Which share of Ge replaced by Si gives Ge (diamond) the maximum zone-centre vibration frequency we want?

I want the maximum zone-centre vibration frequency of Ge (diamond) to come to 525 cm⁻¹, within 7 cm⁻¹, and I search for the share of Ge replaced by Si that achieves this with LDA calculations in SIESTA. I can only run the calculations at 12.5, 62.5, 75 and 100 %, so the answer must be picked from these settings.

I begin with 75 %, which yields 498 cm⁻¹. This is too low, and one run does not tell me which way to go. So I make a second run at 100 %, which gives 521 cm⁻¹. This is within the tolerance of the target, so I stop here after two runs.